The aim was to find the pressure at which NaScO2 (R-3m) attained a lattice parameter c of 16.09 Å within 0.03 Å. Calculations were performed with PBEsol in VASP. Only the settings 0, 2, 4 and 8 GPa were available for the calculations.

The search began at 0 GPa, which gave 16.23 Å. It is known that pressure usually shortens the lattice parameters. As the current value was too high, 2 GPa was tried next and yielded 16.08 Å. The result was accordingly accepted as matching the target of 16.09 Å, and the search was stopped. Exactly 16.09 Å would be reached at about 1.87 GPa, as estimated by interpolation between the runs.